This part searches for a value of the pressure that brings the band gap of Si3N4 (P6_3/m) to 5.863 eV. Results within 0.006 eV count as a match. The method is HSE06@PBE, and the program is GPAW. Before these calculations, all structures were relaxed with PBEsol. Results can be computed for 0, 3, 6 and 9 GPa, but not for any other setting.

The first calculation is at 0 GPa. The result is 5.784 eV. The first result, taken at the outermost setting, was under the target. The search can only move one way from there, so 3 GPa followed, giving 5.828 eV. The last two runs define a straight line. This line reaches the target at roughly 5.4 GPa. The run at the nearest setting, 6 GPa, gives 5.867 eV. The target of 5.863 eV is met within the tolerance. The search took three runs.